### Reaching a chosen density in CoNi7Si4 (P-3m1) by adjusting pressure

At which pressure does the density of CoNi7Si4 (P-3m1) reach 7.690 g/cm³, within 0.030 g/cm³? To answer this, calculations with PBE in VASP 6.6.1 are run at several settings. The calculations, however, can only be carried out at 0, 5, 10, 15 and 20 GPa, and at no other settings.

At 15 GPa, the initial run gives a value of 7.829 g/cm³. The result up to this point is too high. It is known that pressure raises the density, so the setting has to be shifted accordingly, and with 5 GPa the calculation gives 7.521 g/cm³. Drawing a straight line through the two latest results, we expect the target near 10.5 GPa. We therefore run at 10 GPa, the closest setting available, and obtain 7.680 g/cm³. The result is close enough to the target value of 7.690 g/cm³ to fall within the tolerance, and the search is complete after three runs.